For KVCu2Se4 (Ama2), which biaxial strain in the (100) plane gives a density of 4.41 g/cm³, within 0.01 g/cm³? We answer this with calculations in MACE, using MACE-MPA-0. Only the settings -3, -2, -1 and 0 % are available for calculation.

The first run, at −1 %, gives 4.30 g/cm³.

As things stand the result is too low. We know that stretching a crystal usually lowers its density, and this points towards −3 %. That setting gives 4.41 g/cm³. That is close enough to the target to count, and the search ends here.